Target: volume per atom of Hf2NiCu (Amm2) equal to 16.205 Å³, tolerance 0.020 Å³. Variable: biaxial strain in the (001) plane. Method: PBEsol. Program: VASP. Runs are available only at the following settings: -1, -0.5, 0, +0.5 and +1 %.

Starting at +0.5 %, the result is 16.131 Å³. The current result is too low. It is known that stretching a crystal usually gives it more volume. Accordingly, +1 % is chosen next. Result: 16.206 Å³. This meets the target within the tolerance, which concludes the search.